Which thickness of a film with (111) faces gives Na2Te (antifluorite) an ionisation energy of 4.372 eV? The tolerance is 0.006 eV. Runs with LDA in CP2K 2026.2 settle this. The permitted settings are 4.1, 8.2, 12.3 and 16.4 Å. Runs at other settings are not possible.

The first run, at 12.3 Å, gives 4.388 eV. This is too high. One run does not show which way to go. A second run at 4.1 Å gives 4.509 eV. The step led away from the target. The next run is at 16.4 Å. It gives 4.372 eV. The result matches the target of 4.372 eV within the tolerance. The search stops after three runs.

The following table records each run described above, from first to last.

```
thickness (Å),ionisation energy (eV)
12.3,4.388
4.1,4.509
16.4,4.372
```